## Screening crystals of four elements by volume per atom

The aim is to find, among 14 crystals of four elements, a crystal whose volume per atom is 11.68 Å³ within 0.80 Å³. We use PET-OMAD-S in UPET 0.3.1 and calculate one candidate at a time. The known mean atomic mass of each candidate is given in the following table.

```json
[
  {"candidate": "ScTaGa2Si2 (C2)", "mean atomic mass (u)": 70.25},
  {"candidate": "YSc6GaN8 (C2)", "mean atomic mass (u)": 33.78},
  {"candidate": "AlIn7Sb5P3 (P3m1)", "mean atomic mass (u)": 95.78},
  {"candidate": "LuCuIN (P3m1)", "mean atomic mass (u)": 94.86},
  {"candidate": "VMo2Si2N5 (R3m)", "mean atomic mass (u)": 36.90},
  {"candidate": "ZrTiNi2Sn2 (P-4m2)", "mean atomic mass (u)": 82.32},
  {"candidate": "RbRuMoAs2 (I-4m2)", "mean atomic mass (u)": 86.47},
  {"candidate": "AlGaTeS2 (Cc)", "mean atomic mass (u)": 57.69},
  {"candidate": "K2GeSnCl6 (P4/mmm)", "mean atomic mass (u)": 48.22},
  {"candidate": "ScAlGa2N4 (Cmmm)", "mean atomic mass (u)": 33.43},
  {"candidate": "Cs3Rb2I3Br2 (I4/mmm)", "mean atomic mass (u)": 111.02},
  {"candidate": "Ga8SbAs2P5 (R3m)", "mean atomic mass (u)": 61.52},
  {"candidate": "Sc2TaBiN4 (P-6m2)", "mean atomic mass (u)": 66.98},
  {"candidate": "ZrNb2RuN4 (P-6m2)", "mean atomic mass (u)": 54.27}
]
```

In earlier results for crystals of four elements, a higher mean atomic mass usually came with a larger volume per atom. The search makes use of this.

First we calculate LuCuIN and obtain 19.31 Å³. Since the value is too high, we move to ZrTiNi2Sn2, which has a lower mean atomic mass (82.32 u). The result is 17.79 Å³. Too high, so we pick a lower mean atomic mass. For Sc2TaBiN4, with 66.98 u, we get 11.99 Å³. Sc2TaBiN4 gives 11.99 Å³, which meets the target. We needed three runs.